The question was which of 11 nitrogen-doped crystals that contain oxygen has a maximum gap near the Fermi level of 3.8 eV, within 0.1 eV. The maximum gap near the Fermi level had to be calculated with r2SCAN in VASP for one candidate at a time. From earlier calculations, the change in volume per atom of every candidate is already known. The values are as follows.

```
candidate  crystal structure                     defect  change in volume (%)
Na2PHO4                 P2_1  N-doped, cell of 32 atoms                 1.195
NaO                    P-62m  N-doped, cell of 36 atoms                 0.977
Sr2ZrTiO6               I4/m  N-doped, cell of 30 atoms                 0.710
Li3NbO4                I-43m  N-doped, cell of 32 atoms                 0.823
Rb3NbO8                I-42m  N-doped, cell of 24 atoms                 1.031
MgZn3O4                Pm-3m  N-doped, cell of 32 atoms                 0.057
TiSi2GeO8               Immm  N-doped, cell of 36 atoms                 0.703
Na2MoO4               spinel  N-doped, cell of 28 atoms                 0.981
Ba2TiPbO6              Fm-3m  N-doped, cell of 30 atoms                 0.734
SiO2                      P1  N-doped, cell of 24 atoms                 1.201
SiGeO4                  Cmmm  N-doped, cell of 24 atoms                 0.998
```

To choose the next candidate, I relied on earlier results for nitrogen-doped crystals that contain oxygen: those with a larger change in volume per atom mostly show a larger maximum gap near the Fermi level. The search began with N-doped SiGeO4, which gave 2.2 eV. That is too low, so I took a crystal with a larger change in volume per atom next: N-doped Na2PHO4, with a change in volume per atom of 1.195 %. It gave 3.0 eV. Since this falls short of the target, I turned to a crystal with a larger change in volume per atom, namely N-doped SiO2 (1.201 %), and obtained 3.8 eV. This is the crystal I was looking for, so the search ends here.